# Finding the biaxial strain in the (001) plane that gives ZnCd2HgSe4 (Cm) the strain normal to the plane we want

At which biaxial strain in the (001) plane does ZnCd2HgSe4 (Cm) reach a strain normal to the plane of −2.231 %, within 0.200 %? We answer that by running PET-OMat-S calculations in UPET 0.3.1. We can only run it at -2, -1, +1 and +2 %, so those are the settings to pick from.

At +1 %, the result is −1.118 %.
So far the result is too high. The physics helps here: a crystal that is stretched in a plane usually gets thinner across it. Following that, we pick +2 %, which comes out at −2.230 %.
That's within the tolerance of the target, so we can stop here.